This search looks for a crystal with a density of 8.871 g/cm³, within 0.100 g/cm³, among 9 crystals that contain nickel. The density is calculated with EAM in LAMMPS, one candidate at a time. The mean atomic mass of every candidate is already known and is listed below.

\begin{tabular}{lrr}
\hline
candidate & structure & mean atomic mass (u) \\
\hline
CoNiCu & Imm2 & 60 \\
Fe2CoNi3Pt2 & Pmm2 & 92 \\
FeCo2Ni4Pt & P4mm & 75 \\
Fe2CoNi & Cmmm & 57 \\
NiPd & Imma & 83 \\
Fe2NiCu & P4/mmm & 58 \\
Fe3Co2Ni & Cmmm & 57 \\
Fe2NiPd & P4/mmm & 69 \\
Ni2Pd & P-6m2 & 75 \\
\hline
\end{tabular}

Among crystals that contain nickel, a higher mean atomic mass mostly goes with a higher density. The search uses this to choose the next candidate. Fe2NiPd is calculated first. It gives 9.219 g/cm³. The value exceeds the target. A crystal with a lower mean atomic mass is chosen next: CoNiCu, at 60 u. It gives 8.907 g/cm³. The sought crystal has been found. No further candidates are checked.